# Finding a crystal with a set ionisation energy among films with (010) faces

Of 8 films with (010) faces, we looked for one with an ionisation energy of 5.687 eV to within 0.040 eV, calculating the ionisation energy with SCAN in GPAW 26.7.0 for one candidate at a time. All structures had first been relaxed with PBEsol. Values of band gap for all candidates were already available from earlier calculations:

| candidate | crystal structure | film | band gap (eV) |
|---|---|---|---|
| Al3As2P(010) | Cc | 11.9 Å | 1.304 |
| Li5BrCl4(010) | Immm | 10.3 Å | 5.704 |
| Si3Ge4C(010) | Cm | 9.4 Å | 0.303 |
| Sr2Ca2H7Br(010) | – | 14 Å, Br at the surface | 3.580 |
| NaAgH2F4(010) | C2/m | 8.8 Å | 3.090 |
| Al3Ga2As3P2(010) | Cm | 5.9 Å | 0.521 |
| AlH3(010) | Pnnm | 11.0 Å | 3.391 |
| AlGaB2N4(010) | Cm | 7.1 Å | 2.426 |

The choice was guided by earlier results for films with (010) faces: a larger band gap mostly went with a higher ionisation energy. The first candidate was AlH3(010), with an ionisation energy of 6.577 eV. Too high: the next choice was Si3Ge4C(010), whose band gap was smaller at 0.303 eV. The result was 4.972 eV. A linear estimate from the last two results gave a band gap of about 1.679 eV. The closest remaining candidate was Al3As2P(010) (1.304 eV), which gave 5.711 eV. It met the target of 5.687 eV, so no further crystals were examined.